**Choosing the pressure for Bi2Se3 (R-3m) to reach a set maximum zone-centre phonon frequency without LO shift**

For Bi2Se3 (R-3m), the aim is a maximum zone-centre phonon frequency without LO shift of 178.72 cm⁻¹ within 1.00 cm⁻¹. The pressure is varied, and each setting is calculated with PBE+D3 in SIESTA. The available settings for this search are 0, 1.5, 3 and 6 GPa, so the answer has to be taken from these alone.

The initial setting is 6 GPa, and it gives 198.93 cm⁻¹.

The starting setting was at one end of the range, and the value it produced is too high. This leaves only settings on one side to try. We therefore continue with 1.5 GPa, which yields 184.44 cm⁻¹.

Based on a linear estimate through the last two runs, the target should lie at about -0.3 GPa. At 0 GPa, the nearest available setting, the result is 178.86 cm⁻¹.

The result is close enough to the target of 178.72 cm⁻¹, and the search stops after three runs.